**Determination of the biaxial strain in the (0001) plane at which W4Te3Se5 (P3m1) attains a specified volume per atom**

At which biaxial strain in the (0001) plane does the volume per atom of W4Te3Se5 (P3m1) come to 22.3 Å³, to within 0.1 Å³? This is answered here by r2SCAN+D3(BJ) calculations using VASP. Runs are limited to the following settings: -1, 0, +1 and +2 %.

The search is begun at +1 %, where 22.6 Å³ is found. So far the value is too high. It is known that stretching a crystal usually gives it more volume, and the search is therefore moved to -1 %, where 21.9 Å³ results.

A straight line through the last two runs reaches the target at about +0.1 %. The nearest available setting, 0 %, gives 22.3 Å³. The target of 22.3 Å³ is thus reached within the tolerance, and the search ends here.

In the table below, each run is given in the order in which it was performed.

```json
[
  {"strain (%)": 1, "volume per atom (Å³)": 22.6},
  {"strain (%)": -1, "volume per atom (Å³)": 21.9},
  {"strain (%)": 0, "volume per atom (Å³)": 22.3}
]
```